# Adjusting biaxial strain in the (001) plane to reach a target strain normal to the plane for W4TeSe7 (Pm)

We sought the biaxial strain in the (001) plane at which the strain normal to the plane of W4TeSe7 (Pm) reaches 0.63 %, within 0.06 %, using PBE+D3(BJ) calculations in VASP 6.6.1. Runs are available at -1.6, -0.8, +0.8 and +1.6 % and at no other settings.

Starting at +1.6 %, we obtain −0.63 %.
The value obtained so far is too low. Since a crystal that is stretched in a plane usually gets thinner across it, the next run was made at +0.8 %, which gives −0.32 %.
A straight line through the last two runs reaches the target at about −1.65 %. The nearest available setting is −1.6 %, which gives 0.66 %.
This meets the target within the tolerance, and the search is therefore complete.